It was to be found which of 11 crystals that contain tungsten reaches an effective hole mass of 1.44 mₑ, within 0.02 mₑ. For this, the candidates were calculated one at a time with optB88-vdW, using CP2K. Structural relaxation had been carried out beforehand with r2SCAN+D3(BJ).

From earlier calculations, the following values of minimum direct gap are available for the candidates:

```
candidate         minimum direct gap (eV)
W3MoTe2S6 (Pm)                        1.4
W2Mo2Se5S3 (Cm)                       1.3
W3Se2S4 (Cm)                          1.4
W2Se3S (Pmc2_1)                       1.3
W2TeSe2S (Cm)                         1.2
W2Mo3Se7S3 (Cm)                       1.5
W3MoTe4Se4 (Cm)                       1.1
WMo3Se2S6 (Imm2)                      1.1
W4SeS7 (Cm)                           1.5
W4TeSe6S (Cm)                         1.3
WAsBr (P6_3mc)                        1.0
```

Among crystals that contain tungsten, earlier results indicate that the effective hole mass is mostly smaller where the minimum direct gap is larger. This served as a guide in the search.

The search was started with W2Mo3Se7S3, which gave 0.85 mₑ.

Too low, so the search moved to a smaller minimum direct gap, choosing WAsBr at 1.0 eV. It gave 1.43 mₑ.

This agrees with the target of 1.44 mₑ within the tolerance, and the search was concluded with this crystal. In total, two runs were made.